Matching a desired maximum gap near the Fermi level within a set of point defects in crystals that contain silicon

The question here is which of 15 point defects in crystals that contain silicon has a maximum gap near the Fermi level of 1.952 eV, to within 0.080 eV. I calculated the maximum gap near the Fermi level of the candidates one after another with PBEsol, using GPAW. Table 1 lists the distance to the site's neighbours of each candidate, taken from earlier calculations.

```
candidate  crystal structure                      defect  mean distance to neighbours (Å)
Si3SnC4                 P3m1  Ge-doped, cell of 32 atoms                           1.9968
Si                      C2/m                    3.12% Ga                           2.4312
Si3GeSn                   Cm  Bi-doped, cell of 30 atoms                           2.6860
SiC                 wurtzite                     5.56% N                           1.9117
ZrSiC2                   R3m  Nb-doped, cell of 28 atoms                           2.0432
Si3Ge3N8                  R3  In-doped, cell of 28 atoms                           2.0881
Si3Ge                  P-4m2  As-doped, cell of 32 atoms                           2.4299
Si5Ge                  I-4m2  Sb-doped, cell of 30 atoms                           2.5947
Mg2SiSnN4                I-4  In-doped, cell of 32 atoms                           2.1062
SiGe                    Imm2  Sn-doped, cell of 30 atoms                           2.5632
SiGe2                  I-4m2                    12.5% Sb                           2.6006
SiSn             zinc blende  Ga-doped, cell of 32 atoms                           2.4451
SiGe3O8                 Cmmm  In-doped, cell of 24 atoms                           2.0748
Si5SnC6                   Cm  Sb-doped, cell of 24 atoms                           2.0753
SiGe3                    R3m  Al-doped, cell of 28 atoms                           2.4654
```

I chose candidates using a trend seen in earlier results for point defects in crystals that contain silicon: those with a larger distance to the site's neighbours mostly have a smaller maximum gap near the Fermi level. I started the search with Sb-doped Si5Ge, whose maximum gap near the Fermi level came out as 0.445 eV. That is too low. Moving to a smaller distance to the site's neighbours, I calculated In-doped SiGe3O8, whose distance to the site's neighbours is 2.0748 Å, and found 1.936 eV. The crystal thus meets the criterion, and the search was complete after two runs.